Finding the biaxial strain in the (0001) plane that gives Al6GaSb2As5 (R3m) a chosen mean nearest-neighbour distance

Using VASP with PBEsol, we search for the biaxial strain in the (0001) plane giving Al6GaSb2As5 (R3m) a mean nearest-neighbour distance of 2.4943 Å, within 0.0008 Å. Only the settings -1.6, -0.8, 0, +0.8 and +1.6 % are available for runs.

A first run at −0.8 % returns 2.4820 Å. So far the result is too low. Given that stretching a crystal usually moves its atoms apart, 0 % is the natural next step, and it gives 2.4861 Å.

Drawing a straight line through the last two points puts the target near +1.60 %. We run the closest available setting, +1.6 %, and get 2.4944 Å. That is close enough to the target of 2.4943 Å, and the search stops here.